At which biaxial strain in the (001) plane does the maximum zone-centre phonon frequency without LO shift of AlCuSiSe4 (I-4) reach 396 cm⁻¹, to within 2 cm⁻¹? Calculations with PET-OMat-S in UPET can answer that. Runs are possible at -3, -1.5, 0, +1.5 and +3 %, and at no other settings.

At -3 %, the starting point, the result is 417 cm⁻¹.

With the first run at a limit of the range and its value too high, the remaining candidates all lie on one side. Trying 0 % next gives 401 cm⁻¹.

A straight line through the last two runs reaches the target at about +0.9 %. The nearest available setting is +1.5 %, which gives 396 cm⁻¹.

This lands close enough to the target of 396 cm⁻¹, and the search stops there.

All the runs mentioned so far appear in the table below, listed in the order in which they were made.

| strain (%) | max. phonon at Γ, no LO shift (cm⁻¹) |
|---|---|
| -3 | 417 |
| 0 | 401 |
| 1.5 | 396 |